Which of these 13 crystals of space group P3m1 that contain sulfur has a maximum zone-centre phonon frequency without LO shift of 258.9 cm⁻¹, within 10.0 cm⁻¹? We find out by calculating maximum zone-centre phonon frequency without LO shift for one candidate after another with MACE-MPA-0 in MACE.

We start from the mean atomic mass of each candidate, which is already known:

```
candidate   mean atomic mass (u)
CdPbSeS                    107.7
Zn5PbSe3S3                  72.3
Mg3Cu5SeS7                  43.4
Zn3SiS                      51.3
Zn5CdSeS5                   56.5
BaZrS3                      64.9
SnPb2SeS2                  112.7
Hg6TeSe2S3                 132.1
HfSi2GeS8                   47.0
Zn2BeHgS4                   58.6
CaZnCdS3                    52.3
MgPbS2                      73.9
MgCuSeS                     49.7
```

So to pick the next candidate, we lean on what earlier results show for crystals of space group P3m1 that contain sulfur: those with a higher mean atomic mass mostly have a lower maximum zone-centre phonon frequency without LO shift.

We start with Zn5CdSeS5, and its maximum zone-centre phonon frequency without LO shift comes out at 313.4 cm⁻¹. The value being too high, the search turns to Zn5PbSe3S3, which has a higher mean atomic mass (72.3 u). Its calculated value is 311.5 cm⁻¹. Since the result is above the target, we pick MgPbS2 with its higher mean atomic mass of 73.9 u. That gives 288.1 cm⁻¹. Too high. Next is CdPbSeS, whose mean atomic mass is higher at 107.7 u, and it gives 265.6 cm⁻¹. This crystal fits, and the search ends after four runs.